Which of 13 crystals of three elements has a density of 1.072 g/cm³, within 0.200 g/cm³? I calculate the density candidate by candidate with r2SCAN in the unnamed plane-wave code. For every candidate I already have the mean atomic mass:

| candidate | structure | mean atomic mass (u) |
|---|---|---|
| CsLiBr2 | P4/nmm | 74.91 |
| Mn3SbN | Pm-3m | 60.12 |
| H4NF | P6_3mc | 6.17 |
| KSrCl3 | cubic perovskite | 46.61 |
| CaCdF4 | R-3m | 38.08 |
| CsOH | Cmc2_1 | 49.97 |
| BeGeSb2 | P-4m2 | 81.29 |
| Ga4As3N | I-42m | 64.71 |
| Sr2TeO | R-3m | 79.71 |
| La3PbC | Pm-3m | 127.19 |
| Cd3HgTe4 | I-42m | 131.03 |
| SrTlBr3 | cubic perovskite | 106.34 |
| KB3H8 | Cmcm | 6.63 |

Guide for the search: among crystals of three elements, earlier results show that a higher mean atomic mass mostly comes with a higher density.

1. I start with CaCdF4. Its density comes out as 4.781 g/cm³.
2. With the result above the target, I go to a lower mean atomic mass and calculate H4NF (6.17 u). It gives 1.011 g/cm³.

The result is close enough to 1.072 g/cm³, so this crystal is my answer.